## GaTe (single layer): control of the minimum direct gap by variation of the strain along the line at right angles to a shortest lattice vector under uniaxial stress

For GaTe (single layer), the strain along the line at right angles to a shortest lattice vector under uniaxial stress is sought at which a minimum direct gap of 2.577 eV is obtained, with a tolerance of 0.020 eV. All runs were carried out with HSE06 in VASP. The geometries were not relaxed in these calculations but had been optimized earlier with PBEsol. The settings accessible to the calculations are restricted to 0, +1, +2 and +3 %.

A first run at 0 % gives 2.758 eV. Since the value at the extreme setting used first was too high, the search was continued on the only remaining side, with +2 %. A value of 2.564 eV was obtained. This result meets the target within the tolerance. The search was accordingly concluded, two runs having been made in all. An interpolation between the runs places the exact value of 2.577 eV at about +1.87 %.